**Dependence of the density of Zr2HfNbO8 (Pmm2) on strain along [100] under uniaxial stress**

Target: a density of 7.446 g/cm³ ± 0.008 g/cm³ for Zr2HfNbO8 (Pmm2). Parameter varied: strain along [100] under uniaxial stress. Method: PBEsol, VASP. The protocol allows calculations at -3, -1.5, 0, +1.5 and +3 % and at no intermediate or further settings.

The first run is made at -3 % and gives 7.518 g/cm³. The current result is too high. It is known that stretching a crystal usually lowers its density, so the search moves to -1.5 %, where the value is 7.483 g/cm³. Estimate (straight line through the last two runs): about +0.1 %. Next run at 0 %, nearest available. Result: 7.446 g/cm³. The value is within the tolerance, which ends the search after three runs.